Matching a wanted effective hole mass with one of the crystals of space group C2 that contain oxygen

Which of 8 crystals of space group C2 that contain oxygen has an effective hole mass of 0.74 mₑ, within 0.10 mₑ? We calculate the effective hole mass for one candidate at a time, with LDA in CP2K.

From earlier calculations we already know the band gap for each candidate:

| candidate | band gap (eV) |
|---|---|
| MgZn2CdO4 | 0.797 |
| ScInSi2O7 | 3.590 |
| Si2SnO6 | 3.421 |
| SnC3O8 | 3.148 |
| ScInGe2O7 | 3.015 |
| Ge2CO6 | 4.104 |
| SiO2 | 7.268 |
| Mg8S3O5 | 1.088 |

Among crystals of space group C2 that contain oxygen, a larger band gap mostly goes with a larger effective hole mass, according to earlier results. This helps us choose. First comes SnC3O8: 2.97 mₑ. Too high. We pick a crystal with a smaller band gap, Mg8S3O5 (1.088 eV), and get 0.87 mₑ. The last two results give a linear estimate of about 0.960 eV for the band gap. Of the remaining crystals, MgZn2CdO4, at 0.797 eV, is nearest, and it gives 0.59 mₑ. Here the search finds nothing. Going by the results and by the rule that guided the search, the band gap of the wanted crystal should lie between 0.797 eV and 1.088 eV. No untried candidate has a band gap in that range. Of all results, the one for Mg8S3O5 came closest, at 0.87 mₑ.